### Looking through crystals that contain silicon for a target minimum direct gap

Using HSE06 in VASP 6.6.1, we search 10 crystals that contain silicon for one with a minimum direct gap of 1.09 eV, allowing a deviation of 0.20 eV. Candidates are calculated one at a time. Before these calculations, the structures had been relaxed with another method, PBE. The table below lists the mean atomic mass of each candidate, which is already known.

| candidate | structure | mean atomic mass (u) |
|---|---|---|
| HfSi5C6 | Pm | 32.6 |
| Cd2SiO4 | Pbam | 45.3 |
| SiSnC2 | P3m1 | 42.7 |
| YAlSi2O7 | C2 | 25.8 |
| SiGeS4 | I-4 | 38.2 |
| SiGe | Pmna | 50.4 |
| SnSiO4 | R-3m | 35.1 |
| MoSi2 | P6_222 | 50.7 |
| Zr2SiPbO8 | I-4 | 45.5 |
| ZrHfSi2O8 | I-4m2 | 37.8 |

The choice of candidate is guided by earlier results for crystals that contain silicon, in which a higher mean atomic mass mostly came with a smaller minimum direct gap.

1. We begin with SiSnC2. Its minimum direct gap comes out as 2.55 eV.
2. The value lies above the target. We therefore choose a crystal with a higher mean atomic mass, namely SiGe (50.4 u), which gives 1.18 eV.

The search ends here, as this crystal matches what we were looking for.